We looked among 10 crystals that contain titanium for one whose formation energy came to -1.65 eV/atom, within 0.10 eV/atom, calculating one candidate after another with PBE in VASP.

Below are the candidates together with their mean nearest-neighbour distance, as found in earlier calculations.

| candidate | mean nearest-neighbour distance (Å) |
|---|---|
| Cs3TiF7 (P4/mbm) | 2.33 |
| TiAl2Ni2W (Imm2) | 2.54 |
| TiMoSi2Ge2 (F222) | 2.56 |
| Ti2TeS2 (I4_1md) | 2.41 |
| Zr2HfTiO8 (I-42m) | 1.99 |
| TiAl2Cu (R3m) | 2.70 |
| TiAl2Co (I4/mmm) | 2.63 |
| Zr2TiWSi8 (C222) | 2.58 |
| Hf2TiC3 (I4/mmm) | 2.23 |
| TiSi2C3 (P3m1) | 1.93 |

The choice of candidates drew on a pattern seen earlier in crystals that contain titanium: where the mean nearest-neighbour distance was larger, the formation energy was mostly higher as well. Zr2TiWSi8 was calculated first. Its formation energy came to -0.46 eV/atom. Since the value was above the target, Cs3TiF7 was tried next, with a smaller mean nearest-neighbour distance of 2.33 Å. The result was -3.17 eV/atom. Joining the last two results with a straight line suggested a mean nearest-neighbour distance near 2.47 Å. Ti2TeS2, at 2.41 Å, was the nearest remaining choice and gave -0.91 eV/atom. Here the trail went cold. The wanted crystal, going by the results and the rule that had shaped the search, needed a mean nearest-neighbour distance between 2.33 Å and 2.41 Å. Every candidate still waiting to be tried fell outside those bounds. Of all the crystals computed, Ti2TeS2's value of -0.91 eV/atom had been the closest.